Target density: 6.8 g/cm³, within 0.1 g/cm³. Candidates: 12 crystals that contain zirconium. Calculated one by one, PET-OMat-S, UPET.

Known mean atomic mass for each candidate:

| candidate | structure | mean atomic mass (u) |
|---|---|---|
| ZrTiSi3Ge | C2 | 49.33 |
| ZrHfFe4 | P-6m2 | 82.18 |
| ZrTiWC | P-6m2 | 83.74 |
| Zr6CN5 | P2/m | 52.45 |
| Zr2Ga6C | Fm-3m | 68.09 |
| Zr2HfC | P6_3/mmc | 93.24 |
| ZrVN2 | R-3m | 42.55 |
| Zr3Hf2Al | R32 | 109.61 |
| Zr2HfTiN4 | Pmm2 | 58.10 |
| Zr6HfRuN8 | P2/m | 58.69 |
| ZrFe6Ge4 | R-3m | 65.16 |
| Zr2Fe4SnC | P4/mmm | 67.07 |

Among crystals that contain zirconium, earlier results link a higher mean atomic mass to a higher density in most cases. The choice follows this.

1. Zr2HfTiN4 first. Result: 8.4 g/cm³.
2. Over target, so lower mean atomic mass next. Candidate ZrVN2, mean atomic mass 42.55 u. Result: 6.7 g/cm³.

This is the crystal we were looking for. The search ends.